At which biaxial strain in the (0001) plane does the band gap of La2LuYO6 (P3m1) come to 4.135 eV, within 0.002 eV? We answer this with PBEsol calculations in VASP. Calculations can be run at -2.25, -1.5, -0.75 and 0 % and at no other settings.

The first result, at 0 %, is 4.051 eV. Since the first run, at an extreme setting, came out too low, settings on only one side are left. Next: -1.5 %, giving 4.128 eV. The last step went the right way but not far enough, so the next run is at -2.25 %, further on. It gives 4.134 eV. This is within tolerance of the target, so the search ends.